This section determines the share of Se replaced by S at which the density of BeSe (zinc blende) reaches 3.73 g/cm³, within 0.10 g/cm³, using PBEsol calculations in VASP. Runs can be carried out at 0, 37.5, 50, 87.5 and 100 %, and at no other setting.

Starting at 0 %, the calculation returns 4.32 g/cm³.

The value from the first run, made at the end of the available range, is too high. The search accordingly moves to the settings that remain on one side, beginning with 37.5 %, which gives 3.69 g/cm³.

This satisfies the tolerance, which concludes the search.

The runs, interpolated, indicate that 3.73 g/cm³ is met exactly at about 35.1 %.